We searched for the biaxial strain in the (001) plane at which the mean nearest-neighbour distance of Rb2TiCu2S4 (P4_2/mcm) equals 2.561 Å to within 0.001 Å. All runs used r2SCAN as implemented in VASP. Runs can be performed at -0.5, 0, +0.5 and +1 %, and at no other setting.

At 0 %, the first calculation gave 2.558 Å.

So far the result is too low. It is known that stretching a crystal usually moves its atoms apart. The search therefore moves to +0.5 %. There the value is 2.561 Å. This run, at +0.5 %, gave 2.561 Å and met the target. In total, the search took two runs.